The aim here is to find the strain along [11-20] under uniaxial stress that gives AlB5N6 (R32) a minimum direct gap of 3.747 eV within 0.008 eV. All calculations were done with PBE+D3(BJ) in VASP 6.6.1. Only -1.6, -0.8, 0, +0.8 and +1.6 % can be used as settings.

I started at -0.8 %, which gives 3.786 eV.

The first result exceeds the target. To find out which way to go, I made a second run at -1.6 % and obtained 3.909 eV.

That moved the result away from the target, so the next run was on the other side, at 0 %. It yields 3.769 eV.

That moved the result toward the target without reaching it, so the next run was further along, at +0.8 %. It yields 3.750 eV.

This falls within the tolerance, which ends the search after four runs.

I summarize every run from this section in the following table, in the order in which it was made.

| strain (%) | minimum direct gap (eV) |
|---|---|
| -0.8 | 3.786 |
| -1.6 | 3.909 |
| 0 | 3.769 |
| 0.8 | 3.750 |